Goal: find the pressure that brings the volume per atom of Pt (fcc) to 14.935 Å³, give or take 0.010 Å³. Method: revTPSS, code: VASP. Calculations can be done at 0, 1.5, 3, 4.5 and 6 GPa, and at no other setting.

Our first setting is 6 GPa. It gives 14.726 Å³. The current result is too low. It helps to recall that pressure lowers the volume per atom. Following that, we moved to 4.5 GPa, with a result of 14.796 Å³. Fitting a straight line to the last two runs gives an estimate of about 1.5 GPa. We take 1.5 GPa, as close as we can get, and obtain 14.941 Å³. That is within the tolerance, so the search ends here.